Finding the biaxial strain in the (110) plane that gives LiMg6InO8 (P4/mmm) a chosen volume per atom

We seek the biaxial strain in the (110) plane at which LiMg6InO8 (P4/mmm) has a volume per atom of 10.161 Å³, to within 0.020 Å³. The answer comes from PBE calculations run in VASP. No settings other than -0.75, 0, +0.75 and +1.5 % can be run.

A first run at 0 % gives 10.056 Å³. So far the value is too low. The relevant fact is that stretching a crystal usually gives it more volume. Accordingly, +0.75 % is tried next. Its result is 10.173 Å³. With this value the target is reached within the tolerance. The search is complete.